Formation energy among crystals of space group P-6m2 that contain carbon

The aim is to find, among 11 crystals of space group P-6m2 that contain carbon, one with a formation energy of 0.4891 eV/atom within 0.0500 eV/atom. Candidates are calculated one after the other with r2SCAN+rVV10 in VASP.

The following table gives each candidate with its mean nearest-neighbour distance, taken from earlier calculations.

```
candidate  mean nearest-neighbour distance (Å)
GeSnC2                                    1.98
HfSiC2                                    2.01
GePbC2                                    2.03
TiSiC2                                    1.91
Si2GeC                                    2.08
GeSn2C                                    2.49
SiPbC2                                    1.99
SiGe2C                                    2.11
SiSnC2                                    1.94
SiPb2C                                    2.41
SiSn2C                                    2.32
```

Since earlier results for crystals of space group P-6m2 that contain carbon mostly pair a larger mean nearest-neighbour distance with a higher formation energy, the candidates are chosen accordingly. A first calculation for SiPbC2 gives 1.5274 eV/atom. Above the target, the search moves to a smaller mean nearest-neighbour distance and takes TiSiC2 (1.91 Å). This gives 0.1764 eV/atom. A linear estimate from the last two results places the target near a mean nearest-neighbour distance of 1.93 Å. The closest remaining candidate is SiSnC2, at 1.94 Å, with 1.0445 eV/atom. The search produced no match. Its rule and the results obtained narrow the required mean nearest-neighbour distance to between 1.91 Å and 1.94 Å, and no candidate still untested lies in that range. Of the crystals computed, TiSiC2 gave the closest value, 0.1764 eV/atom.